Crystals that contain titanium screened by mean nearest-neighbour distance

We have 12 crystals that contain titanium to choose from. We want one with a mean nearest-neighbour distance of 2.765 Å, give or take 0.030 Å. Each candidate is calculated in turn with PET-OMat-S in UPET.

For each candidate we already know the mean atomic mass. The table lists it.

| candidate | mean atomic mass (u) |
|---|---|
| Sr2HfTiO6 (Pmm2) | 49.8 |
| TiWPS (P-6m2) | 73.7 |
| TiFeS2 (P-3m1) | 42.0 |
| HfTiVN3 (Imm2) | 53.2 |
| Ti3CdN (Pm-3m) | 54.0 |
| TiTaO4 (Pmmm) | 48.8 |
| TiNi2PdSi8 (Cmmm) | 41.4 |
| TiTa4Mo (C2/m) | 144.6 |
| LiLaTi2O6 (I-42m) | 33.8 |
| Ti3Mn3InAs (Amm2) | 62.3 |
| TiTaCu2 (Pmmm) | 89.0 |
| TiWN (I4_1md) | 81.9 |

Earlier results for crystals that contain titanium show that those with a higher mean atomic mass mostly have a larger mean nearest-neighbour distance. We use this to guide the choice.

Our first calculation is for LiLaTi2O6. It gives 2.060 Å.

This is too low, so we go to a crystal with a higher mean atomic mass. That is TiTaCu2, with 89.0 u. Its result is 2.702 Å.

That is too low. So next we pick a crystal with a higher mean atomic mass: TiTa4Mo, at 144.6 u. It gives 2.765 Å.

That is close enough to 2.765 Å. This crystal is the one we wanted.